My aim was to find a crystal among 14 crystals of space group R3m that contain phosphorus with a minimum optical phonon frequency of 30.69 cm⁻¹, allowing a deviation of 4.00 cm⁻¹. Each candidate was calculated separately with PBE in VASP.

The following table shows the bulk modulus of the candidates, as known from earlier calculations.

```
candidate,bulk modulus (GPa)
Al3In2As3P2,63.75
AlBSbP,85.10
AlInP2,69.90
B4P3N,180.40
AlIn4As3P2,55.44
Al5As3P2,73.09
In2AsP,53.50
InBSbP,69.04
AlIn4As4P,53.36
Ti2InNi2P,133.44
Al5As2PN2,91.21
Al4Sb2AsP,58.82
Ga5As2P3,70.14
Al5AsP4,79.44
```

I chose the next candidate based on earlier results for crystals of space group R3m that contain phosphorus, where a higher bulk modulus usually comes with a higher minimum optical phonon frequency.

The first candidate I calculated was Al5As3P2, and its minimum optical phonon frequency came out as 54.98 cm⁻¹. This was too high, so I chose a crystal with a lower bulk modulus next: AlIn4As4P, whose bulk modulus is 53.36 GPa. It gave 32.94 cm⁻¹. So this is the crystal I was searching for, and I stopped at this point.